**Search over number of layers for a set minimum direct gap in ZrSeS (P3m1)**

This search looks for the number of layers giving ZrSeS (P3m1) a minimum direct gap of 0.97 eV, with a tolerance of 0.01 eV. Each run is an LDA calculation in Quantum ESPRESSO 7.5. Before these calculations, all structures were relaxed with PBE+D3(BJ). For reference, the available settings are 1, 2, 3 and 5 layers, and no others.

Starting at 3 layers, the result is 1.05 eV. Too high so far. A second run at 2 layers is needed to see which way to move. Result: 1.08 eV. Moving that way took us away from the target. At 5 layers, on the other side, the result is 0.97 eV. That is near enough to 0.97 eV. Search finished after three runs.

The runs above are tabulated here in the sequence they were done.

| layers | minimum direct gap (eV) |
|---|---|
| 3 | 1.05 |
| 2 | 1.08 |
| 5 | 0.97 |